The effective hole mass across crystals that contain indium and how to hit a target

Which of 13 crystals that contain indium has an effective hole mass of 0.974 mₑ, within 0.050 mₑ? We calculate the effective hole mass for one candidate at a time with r2SCAN in GPAW. All calculations start from structures that had already been relaxed with PBE.

From earlier calculations, we have the following values of minimum direct gap for the candidates.

| candidate | minimum direct gap (eV) |
|---|---|
| ScInN2 (R-3m) | 2.824 |
| Al2Ga3InP6 (Pm) | 1.848 |
| InB2P3 (R3) | 0.877 |
| AlGaIn2N4 (Cm) | 1.119 |
| AlGaIn2N4 (Pm) | 0.966 |
| Ga7InAs3P5 (Cm) | 1.268 |
| In2CdO4 (spinel) | 1.448 |
| Al3GaIn2N6 (P31m) | 1.867 |
| AlGaInAs3 (P3m1) | 0.444 |
| GaInBi2O6 (P-6m2) | 2.244 |
| CsInI2 (P-3m1) | 2.880 |
| Lu2GaInO6 (P-6m2) | 2.619 |
| AlInP2 (P-4m2) | 2.070 |

For crystals that contain indium, a larger minimum direct gap has mostly gone along with a larger effective hole mass in earlier results. That trend guides which candidate to try.

The search opens with Ga7InAs3P5, and its effective hole mass is 0.180 mₑ. That is too low, so we turn to a crystal with a larger minimum direct gap: ScInN2, whose minimum direct gap is 2.824 eV. It gives 0.430 mₑ. Since the result is below the target, the next candidate should have a larger minimum direct gap. We pick CsInI2 (2.880 eV), which gives 1.304 mₑ. No untried candidate has a minimum direct gap between 2.824 eV and 2.880 eV, which is where the results so far and the search rule place the wanted crystal. The search therefore ends here without a hit, with CsInI2 closest at 1.304 mₑ.